Among 14 crystals of three elements, a crystal is sought whose density is 12.522 g/cm³ ± 0.400 g/cm³. Candidates are calculated one by one with AM05 in Quantum ESPRESSO.

Values of mean atomic mass, already known for all candidates, are as follows.

| candidate | structure | mean atomic mass (u) |
|---|---|---|
| GaAlSb2 | R3m | 85 |
| HfSiC2 | P-4m2 | 58 |
| InHgO | P4/mmm | 110 |
| ZrHfN2 | P4/mmm | 74 |
| TiNbN2 | P-6m2 | 42 |
| HfTaN2 | P-3m1 | 97 |
| CsKS | P4/nmm | 68 |
| KCdF3 | cubic perovskite | 42 |
| HfWO4 | P4/mmm | 71 |
| LiZnP | half-Heusler | 34 |
| TiCO4 | F-43m | 21 |
| NbWC | P3m1 | 96 |
| NbAlO4 | P-4m2 | 31 |
| Zn2CdO3 | I-4m2 | 49 |

Among crystals of three elements, a higher mean atomic mass has in earlier results mostly gone with a higher density. The choice of candidates follows this rule.

The first run, on HfSiC2, yields 7.351 g/cm³. The result falls short of the target. The next candidate has a higher mean atomic mass: NbWC (96 u), giving 12.328 g/cm³. With this result the crystal matches the target of 12.522 g/cm³ within the tolerance, and the search stops.